## Choosing the pressure for LuCrO3 (Pnma) to reach a set lattice parameter b

Which pressure gives LuCrO3 (Pnma) a lattice parameter b of 7.445 Å, within 0.009 Å? To find out, we ran PET-OMat-S+D3(BJ) calculations in UPET at several settings. The available settings for this search are 0, 3, 6 and 9 GPa, so the answer has to be taken from these alone.

At 0 GPa, the starting point, the result is 7.518 Å. Because pressure usually shortens the lattice parameters, a result that is too high tells us which side of the range to try next. We therefore choose 6 GPa and obtain 7.428 Å. The target lies between the results at 0 GPa and 6 GPa, so the next run is at 3 GPa, between them. It gives 7.471 Å. Between 3 GPa and 6 GPa the result passes the target of 7.445 Å, but neither of these neighbouring settings lands within the tolerance. The best available result is 7.428 Å, from 6 GPa. Linear interpolation places the target at roughly 4.8 GPa.